Calculations with rigid-ion Morse in LAMMPS are used to determine the share of Si replaced by Ge at which SiO2 (P6_3/mmc) has a volume per atom of 17.89 Å³, to within 0.20 Å³. No settings other than 0, 25, 50, 75 and 100 % were considered in the runs.

A first calculation at 75 % gives a value of 19.83 Å³.

As the result is too high and the direction of change is not yet known, a second calculation at 100 % follows, giving 20.80 Å³.

A linear estimate from the last two results places the target near 25 %. We therefore run at 25 %, the closest available setting, and obtain 17.94 Å³.

That result is close enough to the target, so no further runs are needed. In total the search took three runs.